This search looks for the strain along [1-100] under uniaxial stress that brings the density of Al7In2Ni6 (R3) to 5.788 g/cm³ within 0.007 g/cm³. All runs use PBE in the unnamed code. Only the settings -2.4, -1.2, 0, +1.2 and +2.4 % were available for the runs.

Starting at 0 %, the calculation gives 5.757 g/cm³. It is known that stretching a crystal usually lowers its density. With the current value too low, this points to -1.2 %, and the result there is 5.791 g/cm³. With this value inside the tolerance, the search stops after two runs.